We look for a crystal among 11 films that contain tellurium whose work function is 4.396 eV, within 0.030 eV. The work function is calculated with PBEsol, using the unnamed plane-wave code, for one candidate after the other.

Earlier calculations give the mean nearest-neighbour distance for every candidate, as shown in the following table.

| candidate | crystal structure | film | mean nearest-neighbour distance (Å) |
|---|---|---|---|
| Hf5Ge3Pb2Te5(100) | – | 10 Å, Pb at the surface | 2.86 |
| Mg5Zn10Te9O6(100) | – | 11 Å, O at the surface | 2.19 |
| Cu2GeTeS2(100) | Imm2 | 5.9 Å | 2.27 |
| NbTe2(010) | C2/m | 3.6 Å | 2.67 |
| La4InTe3(100) | I4/mmm | 9.6 Å | 3.14 |
| PbTe(11-20) | – | 11 Å, Pb at the surface | 3.14 |
| AuPd2Te6(10-10) | P-31m | 12.3 Å | 2.63 |
| TlBiTe2(11-20) | R-3m | 6.7 Å | 3.13 |
| PtTe(10-10) | NiAs type | 18.3 Å | 2.77 |
| Ag6TeO6(11-20) | R-3 | 5.1 Å | 2.04 |
| Cu2GeTe2S(010) | – | 13 Å, S at the surface | 2.39 |

Among films that contain tellurium, earlier results suggest that the work function is mostly smaller when the mean nearest-neighbour distance is larger. The search makes use of this trend. A first calculation for Cu2GeTe2S(010) gives 4.819 eV. The value lies above the target. We therefore choose a crystal with a larger mean nearest-neighbour distance, namely NbTe2(010) (2.67 Å), which gives 4.959 eV. With NbTe2(010), the value moved away from the target. The rule of thumb does not hold here, which means the mean nearest-neighbour distance is not all that counts. We continue. Since the result is above the target, we look for a larger mean nearest-neighbour distance. TlBiTe2(11-20), at 3.13 Å, gives 4.376 eV. The result for TlBiTe2(11-20) is 4.376 eV, which meets the target. This ends the search.